Calculations with r2SCAN in VASP 6.6.1 were used to determine at which share of As replaced by P the band gap of AlGaIn2As4 (P-42m) comes to 0.7 eV, within 0.1 eV. Runs are available at 0, 25, 50, 75 and 100 % and at no other settings, which means the setting in question can only be one of these.

Starting at 100 %, the calculation gives 1.6 eV.
The first run sat at one end of the available settings, and its value came out too high. That left settings on one side only, so the search moved to 75 %, which gave 1.4 eV.
Since the step was in the right direction yet too small, the next setting, 25 %, lies further on. It gives 0.9 eV.
A straight line through the last two runs reaches the target at about 5 %, so the nearest available setting, 0 %, is taken next and gives 0.7 eV.
That is close enough to 0.7 eV to fall within the tolerance, and no further runs were needed.